### Search among crystals of three elements for a crystal with a given elastic constant C12

Among 12 crystals of three elements, a crystal with an elastic constant C12 of 153.4 GPa, within 9.0 GPa, was sought. Candidates were calculated one after another using PET-OMat-S in UPET 0.3.1. Values of volume per atom for each candidate, taken from earlier calculations, were as follows.

| candidate | volume per atom (Å³) |
|---|---|
| TaNb2P3 (P-6m2) | 16.12 |
| VRuO3 (R3c) | 10.48 |
| Fe4Co3Pt (Im-3m) | 12.30 |
| Ag3AuCl4 (I4/mmm) | 22.23 |
| Li2GdIn (Heusler) | 20.70 |
| CoPdGe (P4/nmm) | 13.86 |
| Al10WMo (P312) | 15.39 |
| ZnSnTe2 (R-3m) | 28.04 |
| CoNiW4 (R-3m) | 15.92 |
| PdRuGe (half-Heusler) | 16.26 |
| Co2NiPt (P4mm) | 12.25 |
| Si5PbC6 (P31m) | 11.57 |

For crystals of three elements, earlier results indicated that elastic constant C12 mostly fell as volume per atom rose, with a larger volume per atom giving a lower elastic constant C12. Candidates were chosen accordingly. For the first candidate, Li2GdIn, the calculated elastic constant C12 was 24.5 GPa. Since the last result fell short of the target, TaNb2P3 was tried next, as its volume per atom of 16.12 Å³ was smaller. It gave 122.0 GPa. A straight line through the last two results gave about 14.65 Å³ for the volume per atom at the target. The candidate left closest to this was Al10WMo, at 15.39 Å³, and it gave 73.9 GPa. The result for Al10WMo did not follow the rule of thumb and moved away from the target. Volume per atom was evidently not all that mattered, and further candidates were calculated. Being too low, the value called for a crystal with a smaller volume per atom. CoPdGe, at 13.86 Å³, was chosen and gave 121.1 GPa. The last two results, joined by a straight line, suggested a volume per atom of about 12.81 Å³. The next run was therefore for Fe4Co3Pt, at 12.30 Å³, and gave 157.6 GPa. The tolerance was met with this crystal, and the search ended.